Share of Sr replaced by Ca required for a given mean nearest-neighbour distance of K2Ba3Sr3 (R3m)

The aim is to find the share of Sr replaced by Ca at which K2Ba3Sr3 (R3m) has a mean nearest-neighbour distance of 4.304 Å, within 0.010 Å. The mean nearest-neighbour distance is calculated with PBE in Quantum ESPRESSO. For this search, runs are limited to 0, 33.3, 66.7 and 100 %.

At 100 %, the first calculation yields 4.097 Å.
The first run used the outermost setting and gave a value that is too low. Only settings on one side remain, so the next run uses 66.7 %. It gives 4.201 Å.
By a linear estimate through the last two points, the target lies at about 34 %. The next run uses 33.3 % and yields 4.203 Å.
Continuing in the same direction, the next run is at 0 %. It gives 4.301 Å.
The result matches 4.304 Å within the tolerance. The search ends here.